# Ga3AlN4 (Pm): locating a target lattice parameter a as a function of share of N replaced by C

For Ga3AlN4 (Pm), the share of N replaced by C yielding a lattice parameter a of 5.158 Å to within 0.001 Å is sought. CHGNet 0.3.0 calculations with the chgnet package are used for this purpose. The search was confined to the discrete settings 0, 6.25, 12.5 and 25 %.

The first run, at 25 %, gives 5.190 Å.

The value from the first run at an extreme setting was found to be too high, which left settings on one side only. 6.25 % was taken next and gave 5.158 Å.

The target of 5.158 Å is thus met within the tolerance, and no further runs were required.